Tuning the surface energy of PdTe2 (CdI2 type) through the thickness of a film with (10-10) faces

Calculations with PBEsol in VASP are used to find the thickness of a film with (10-10) faces at which PdTe2 (CdI2 type) has a surface energy of 0.59 J/m², to within 0.01 J/m². At settings other than 7, 10.5, 14 and 17.5 Å, no runs could be done.

We start at 10.5 Å, which gives 0.53 J/m².

The value is too low. Since a single run does not show the direction, a second run follows at 17.5 Å, giving 0.59 J/m². This meets the target within the tolerance, which ended the search.